In this exercise, the pressure is varied until the volume per atom of CdCu2SnSe4 (I-42m) equals 22.88 Å³ within 0.06 Å³. The values are calculated with LDA using CP2K 2026.2. Calculations are available only at the following settings: 0, 1, 2 and 4 GPa.

We begin at 4 GPa, which yields 22.28 Å³. Because pressure lowers the volume per atom, a result that is too low tells us on which side of the current setting to look. The next run uses 1 GPa and yields 23.15 Å³. A linear estimate from the last two results places the target near 1.9 GPa. We therefore run at 2 GPa, the nearest setting available, and obtain 22.84 Å³. This lies within the tolerance of the target, and the search ends here after three runs.

The table that follows records each of the preceding runs, listed in the order in which they were carried out.

| pressure (GPa) | volume per atom (Å³) |
|---|---|
| 4 | 22.28 |
| 1 | 23.15 |
| 2 | 22.84 |